Target: a volume per atom of 22.231 Å³, within 0.600 Å³. Candidates: 12 crystals of space group P2_1/c. Method: r2SCAN+rVV10 in VASP, one candidate at a time.

The table lists the mean atomic mass of each candidate. These values are already known.

| candidate | mean atomic mass (u) |
|---|---|
| TiO2 | 26.62 |
| GeSnSe2 | 87.32 |
| PdN2O6 | 25.60 |
| ZrO2 | 41.07 |
| GeSnS2 | 63.86 |
| PdSe2 | 88.12 |
| Ca2TaBiO6 | 56.61 |
| SiTe2 | 94.43 |
| PbHCl2 | 69.78 |
| GeSnS3 | 57.50 |
| HfO2 | 70.16 |
| Ag2Te | 114.45 |

The search relies on a rule for crystals of space group P2_1/c. From earlier results, those with a higher mean atomic mass mostly show a larger volume per atom.

1. We start with TiO2. It gives 9.624 Å³.
2. Below the target, so we move to a higher mean atomic mass. HfO2 has 70.16 u and gives 11.286 Å³.
3. This is too low. So a crystal with a higher mean atomic mass is next: Ag2Te, with 114.45 u. It gives 22.583 Å³.

This is the one that was looked for. The search stops after three runs.